# Locating the biaxial strain in the (100) plane at which AlAgS2 (I-42d) attains a target volume per atom

For AlAgS2 (I-42d), we seek the biaxial strain in the (100) plane that yields a volume per atom of 21.66 Å³ to within 0.03 Å³, by means of HSE06 calculations in VASP. Runs are available exclusively at -2, -1, 0, +1 and +2 %, and no intermediate settings were examined.

The first calculation, at 0 %, gives 21.34 Å³. The present value is too low. Because stretching a crystal usually gives it more volume, the appropriate next setting is +2 %, and this yields 21.64 Å³. As this matches 21.66 Å³ within the tolerance, the procedure is complete after two runs.